**Strain along [11-20] under uniaxial stress and the volume per atom of ZrHfTiN3 (P3m1)**

We seek the strain along [11-20] under uniaxial stress at which ZrHfTiN3 (P3m1) has a volume per atom of 11.219 Å³, within 0.006 Å³. The answer comes from PET-OMat-S calculations in UPET 0.3.1. Only the settings 0, +0.8, +1.6 and +2.4 % are available for runs.

The first run, at 0 %, gives 11.177 Å³.

The value so far is too low. It is known that stretching a crystal usually gives it more volume. The next run therefore used +0.8 % and gave 11.219 Å³.

The target of 11.219 Å³ is reached at +0.8 %, with 11.219 Å³.